Goal for NdZnSbO (P4/nmm): find the biaxial strain in the (001) plane at which its in-plane stress reaches 1.0 GPa, within 0.2 GPa. We calculate this with LDA in VASP 6.6.1. The available settings are limited to -1.5, -0.75, +0.75 and +1.5 %, and the answer must be sought among these.

The first run, at +1.5 %, gives 1.9 GPa.

+0.75 % is the next setting to try, since the current value is too high and more stretching needs more tensile stress. It comes out at 1.0 GPa.

That is within the tolerance, so the search stops here after two runs.